The lattice parameter a of PdPt3Bi8 (R-3) depends on the share of Bi replaced by Sb. We seek the setting that gives 9.50 Å, within 0.02 Å, using calculations with PBE in VASP 6.6.1. Calculations are available only at the following settings: 0, 12.5, 62.5, 87.5 and 100 %.

Starting at 0 %, we obtain 9.69 Å. The first run was made at the extreme setting, and the value obtained is too high. Only settings on one side remain, so 12.5 % is taken next. It gives 9.55 Å. We have moved the right way but have not yet gone far enough. A run at 62.5 % gives 9.50 Å. This value is close enough to 9.50 Å, and the search is complete after three runs.